Calculations with HSE06 in VASP 6.6.1 are used to find the pressure at which the minimum direct gap of Ge5Te3Se2 (R-3m) matches 0.477 eV, with a tolerance of 0.008 eV. The crystal structures used in these calculations had previously been relaxed with r2SCAN. Runs were possible at 0, 0.5, 1, 1.5 and 2 GPa only, and the discussion below is confined to these settings.

As a starting point, the calculation at 2 GPa gives 0.397 eV.

With the initial run placed at the end of the range and its result lying below the target, every remaining candidate setting lies on a single side. Of these, 1 GPa is taken next, and it gives 0.474 eV. This is sufficiently close to the target value of 0.477 eV, and the search ends here.